## Matching a wanted Debye temperature within a set of crystals of space group I4/mmm

We look for a Debye temperature of 210.7 K, within 20.0 K, among 12 crystals of space group I4/mmm. Each candidate is calculated separately. The method is SevenNet-l3i5, the program SevenNet. The mean nearest-neighbour distance of every candidate is known from earlier calculations. Here they are.

```
candidate   mean nearest-neighbour distance (Å)
Sr2SiO4                                  2.0414
Mg4Sb2O                                  2.3937
Hf3C2N                                   2.2936
Cs2CdCl4                                 2.9056
Sr4Sb2O                                  2.8636
Mg4CdO5                                  2.1080
Al4CoNiRu2                               2.5500
InNi3                                    2.6130
NbPt8                                    2.7805
LiTlAg2                                  2.9917
Na2CuO2                                  2.0120
FeSiGe                                   2.3634
```

For crystals of space group I4/mmm, earlier results link mean nearest-neighbour distance and Debye temperature. Where the mean nearest-neighbour distance is larger, the Debye temperature is mostly lower. This helps us pick candidates.

1. We start with LiTlAg2. The result is 142.1 K.
2. This is too low. So we pick a crystal with a smaller mean nearest-neighbour distance: Sr4Sb2O, with 2.8636 Å. It gives 210.1 K.

The result is close enough to 210.7 K, and the search stops here.